In-plane stress of LaNi5 (P6/mmm) as a function of biaxial strain in the (0001) plane

For LaNi5 (P6/mmm), which biaxial strain in the (0001) plane gives an in-plane stress of 1.85 GPa, within 0.20 GPa? Each run is a PBEsol calculation in Quantum ESPRESSO 7.5. Runs can be made only at -1, -0.5, +0.5 and +1 %. Settings in between cannot be run.

A first calculation at -1 % yields -2.88 GPa. Because more stretching needs more tensile stress and the current value is too low, the next setting to try is +0.5 %. This yields 1.41 GPa. The last step went the right way but not far enough. The next run is at +1 %, further on. It gives 2.61 GPa. The target of 1.85 GPa sits between two neighbouring settings, +0.5 % and +1 %. Neither result is within the tolerance. The best available choice is +0.5 %, which gives 1.41 GPa. A linear estimate places the target at about +0.68 %.